Calculations with PBEsol in VASP 6.6.1 were used to determine the thickness of a film with (10-10) faces at which ZnSe (wurtzite) attains an electron affinity of 3.45 eV, within 0.03 eV. Within this study, runs can be made at 3.4, 6.9, 10.3 and 13.8 Å and at no other setting.

A first calculation at 6.9 Å results in 3.83 eV.

This is too high. Since one run does not show which direction to take, a second run was made at 3.4 Å, giving 3.44 eV. No further settings were tried, as this value falls within the tolerance. The search thus required two runs.